This part looks for the biaxial strain in the (001) plane that gives Au2Pb (cubic Laves) a maximum zone-centre phonon frequency without LO shift of 177.8 cm⁻¹, within 0.6 cm⁻¹. All runs use r2SCAN in VASP. Calculations are only available at the following settings: -2, -1, 0, +1 and +2 %.

Our first run is at 0 % and gives 173.7 cm⁻¹. The value is too low. With a single run we cannot yet tell the direction, so the next run is at −2 %, which gives 180.1 cm⁻¹. From a straight line through the two latest points, the target should lie near −1.3 %. At −1 %, the nearest available setting, we get 177.6 cm⁻¹. That falls within the tolerance, which finishes the search after three runs.